Looking for the right longitudinal speed of sound among crystals of the Cu3Au type that contain copper

Out of 12 crystals of the Cu3Au type that contain copper, which one has a longitudinal speed of sound of 5.67 km/s, within 0.05 km/s? We calculate longitudinal speed of sound one candidate at a time with PBEsol in VASP 6.6.1.

Here is the mean nearest-neighbour distance of each candidate, from earlier calculations:

| candidate | mean nearest-neighbour distance (Å) |
|---|---|
| NiCu3 | 2.500 |
| CuIr3 | 2.679 |
| Cu3Ir | 2.578 |
| Fe3Cu | 2.486 |
| CoCu3 | 2.506 |
| CuRh3 | 2.647 |
| Cu3Pt | 2.594 |
| Cu3Au | 2.628 |
| MnCu3 | 2.571 |
| Cu3Ag | 2.621 |
| CuPt3 | 2.716 |
| Cu3Rh | 2.570 |

In crystals of the Cu3Au type that contain copper, the trend from earlier results is that the longitudinal speed of sound is mostly lower where the mean nearest-neighbour distance is larger. We'll let that guide the choice. Our first calculation is for Cu3Au, and it gives 4.41 km/s. Since the result is below the target, we pick Fe3Cu with its smaller mean nearest-neighbour distance of 2.486 Å. That gives 5.68 km/s. That's within the tolerance of the target, so we have found our crystal.